For AlPd (CsCl type), the thickness of a film with (110) faces was varied to bring the density of states near the Fermi level to 0.44 states/eV per atom, within 0.01 states/eV per atom. Each run was a PBE calculation in Quantum ESPRESSO 7.5. The only settings at which runs could be carried out were 4.4, 6.5, 8.7 and 10.9 Å.

The search began at 4.4 Å, with a result of 0.50 states/eV per atom. Since the first run had been at the end of the available settings and its value was too high, the remaining candidates all lay on one side. Running 8.7 Å next gave 0.41 states/eV per atom. The target lay between the results at 4.4 Å and 8.7 Å, so the next run was at 6.5 Å, between the two. It gave 0.44 states/eV per atom. This met the target of 0.44 states/eV per atom within the tolerance, so the search was complete.